## Target lattice parameter a of GaIn3 (Cmmm): search over the pressure

The pressure is varied until the lattice parameter a of GaIn3 (Cmmm) lies within 0.0050 Å of 4.4116 Å. The lattice parameter a is obtained with LDA in SIESTA. Only the settings 0, 1, 2, 3 and 4 GPa are available for calculation.

The search starts at 4 GPa, which gives 4.3971 Å. The last result was too low. The relevant physical fact is that pressure usually shortens the lattice parameters. Accordingly, 3 GPa was chosen next. This run gave 4.4222 Å. The search ends without a setting that meets the tolerance. The two neighbouring settings 3 GPa and 4 GPa bracket the target of 4.4116 Å. Their results both lie outside the tolerance. The closest result is 4.4222 Å, obtained with 3 GPa. Interpolating linearly between them gives about 3.4 GPa.